Tuning the band gap of MgCdTeS (R3m) through the biaxial strain in the (10-10) plane

Calculations with GPAW, using HSE06@PBE, are employed to determine the biaxial strain in the (10-10) plane at which the band gap of MgCdTeS (R3m) equals 1.209 eV to within 0.020 eV. The geometries used here are those obtained from an earlier relaxation with PBE. Calculations are, however, available only at 0, +1, +2 and +3 %, so the answer must be drawn from these settings alone.

A first calculation at +1 % produces 1.327 eV.
As the value is above the target and the direction is not yet known, a second point is taken at +3 %, giving 1.106 eV.
Taking the last two results to lie on a straight line gives an estimate of about +2.1 %, and the run is made at the nearest available setting, +2 %. It gives 1.216 eV.
The result lies within the tolerance, so no further runs are needed.